Which of 15 crystals of three elements has a mean nearest-neighbour distance of 2.132 Å, within 0.030 Å? To answer this, the mean nearest-neighbour distance is calculated candidate by candidate at the PBE level using Quantum ESPRESSO.

For each candidate, the mean atomic mass is available in advance and is shown below.

| candidate | mean atomic mass (u) |
|---|---|
| HfSnC2 (Cm) | 80.31 |
| VWN2 (Imm2) | 65.70 |
| Fe2TeSe (P-6m2) | 79.57 |
| Y3AlN4 (P-43m) | 43.72 |
| NbReSi4 (C2/m) | 65.24 |
| Cs3CoBr5 (I4/mcm) | 95.24 |
| BaAlSi (P-6m2) | 64.13 |
| MgMnTe2 (Pmn2_1) | 83.61 |
| WSiGe (I4mm) | 94.85 |
| Ni4S5F3 (Imm2) | 37.67 |
| VMoAs2 (P-6m2) | 74.18 |
| AlIn5As6 (Immm) | 87.55 |
| HfNb3N4 (Imm2) | 64.15 |
| BaSnO3 (I4/m) | 60.81 |
| Li2MnF6 (P4_2/mnm) | 20.31 |

In the case of crystals of three elements, earlier work shows that a higher mean atomic mass is largely associated with a larger mean nearest-neighbour distance, and the search is steered accordingly.

1. The first candidate, Fe2TeSe, gives a mean nearest-neighbour distance of 2.518 Å.
2. Since the result lies above the target, the next candidate should have a lower mean atomic mass. The choice is BaSnO3 (60.81 u), giving 2.121 Å.

This crystal thus satisfies the target, and the search ends after two runs in total.